We search 15 crystals with the zinc-blende structure for a crystal whose shear modulus is 99.4 GPa to within 3.0 GPa. Each candidate is calculated separately with PET-OMAD-S, using UPET 0.3.1. From earlier calculations we already know the mean nearest-neighbour distance of every candidate, as the following table shows.

| candidate | mean nearest-neighbour distance (Å) |
|---|---|
| GaN | 1.948 |
| RhTe | 2.538 |
| MgO | 1.983 |
| BeSe | 2.222 |
| PtSi | 2.325 |
| AlP | 2.369 |
| MgSe | 2.571 |
| GaP | 2.355 |
| PtGe | 2.399 |
| GaAs | 2.453 |
| SnC | 2.180 |
| HfN | 2.106 |
| GeSn | 2.646 |
| GaSb | 2.646 |
| GaBi | 2.739 |

Among crystals with the zinc-blende structure, a larger mean nearest-neighbour distance has mostly gone with a lower shear modulus in earlier results. This guides which candidate to try next.

1. HfN is the first candidate. Its result is 74.5 GPa.
2. This is too low, so we move to a crystal with a smaller mean nearest-neighbour distance: GaN, with 1.948 Å. It gives 100.0 GPa.

This crystal therefore meets the target of 99.4 GPa, and the search is complete.